Finding one of the crystals that contain cadmium with the wanted effective hole mass

Which of 9 crystals that contain cadmium has an effective hole mass of 0.247 mₑ, within 0.010 mₑ? To answer this, we calculated the effective hole mass of the candidates one at a time, with r2SCAN in VASP. As a starting point, the minimum direct gap of each candidate, obtained in earlier calculations, is given in the table below.

| candidate | structure | minimum direct gap (eV) |
|---|---|---|
| BeCd5SeS5 | Cm | 1.691 |
| ZnCdHgTe3 | Imm2 | 0.639 |
| ZnCd3Te3Se | R3m | 0.852 |
| Zn2BeCdTe2Se2 | Cmm2 | 1.667 |
| Zn3CdTeSeS2 | Cm | 0.916 |
| Cd3PbS4 | R3m | 1.835 |
| MgCdS2 | R3m | 2.419 |
| BeCdSeS | Pmm2 | 2.034 |
| ZnCd2Se3 | I-4m2 | 1.181 |

Earlier results for crystals that contain cadmium show that those with a larger minimum direct gap mostly also have a larger effective hole mass, and this was used to guide the choice of candidates.

A first calculation, for Zn2BeCdTe2Se2, yielded an effective hole mass of 0.306 mₑ. This is too high, so we turned next to a crystal with a smaller minimum direct gap, namely ZnCd2Se3, whose minimum direct gap is 1.181 eV. It gave 0.247 mₑ. The search therefore stopped with this crystal as the one being looked for.